I searched 12 crystals that contain aluminium for a shear modulus of 108 GPa, allowing 3 GPa. The calculations were made with PET-MAD-S 1.6 in UPET, one candidate after another.

From earlier calculations, the volume per atom of every candidate is already known. The values are as follows.

```
candidate       structure  volume per atom (Å³)
Al3Ga3Bi2Sb3As         Cm                28.930
Al3InCd2Se8            C2                26.696
Al2S3                R-3c                17.278
Al5GaSb4As2            Pm                27.103
AlIr            CsCl type                13.470
La2Al3Ga3PdPt3       P3m1                18.484
Al5As4P              Imm2                22.430
Ti2Al2RhIrRu2        I4mm                14.052
MgAl7                R-3m                16.613
AlB4Sb5               R3m                20.007
GaAlSb2             P-4m2                29.245
Al4GaSb5              I-4                29.434
```

Earlier results for crystals that contain aluminium show that those with a larger volume per atom mostly have a lower shear modulus. I used this to guide the choice of candidates.

1. The search began with Al2S3, which gave 57 GPa.
2. This value is too low. A smaller volume per atom was called for, so I chose Ti2Al2RhIrRu2, at 14.052 Å³, which gave 109 GPa.

This is the crystal sought. The search took two runs in total.